On the choice of biaxial strain in the (001) plane that gives MnFeNi6 (P4/mmm) a desired mean nearest-neighbour distance

For MnFeNi6 (P4/mmm), the aim is to find the biaxial strain in the (001) plane at which the mean nearest-neighbour distance comes to 2.42 Å within 0.01 Å. Calculations with MEAM, carried out in LAMMPS, settle the matter. Runs are possible at no settings other than -3.6, -2.4, -1.2 and 0 %, so the question can be answered only to within the spacing of this set.

We begin at 0 %, where the calculation gives 2.51 Å. It is known that stretching a crystal usually moves its atoms apart. With the current value too high, this fixes the side on which the search must continue, and the run with -2.4 % returned 2.45 Å.

The last two runs, joined by a straight line, suggest that the target is reached at about -3.6 %. We therefore take -3.6 %, the nearest setting, and obtain 2.42 Å. This lies within the tolerance, and the search ends here.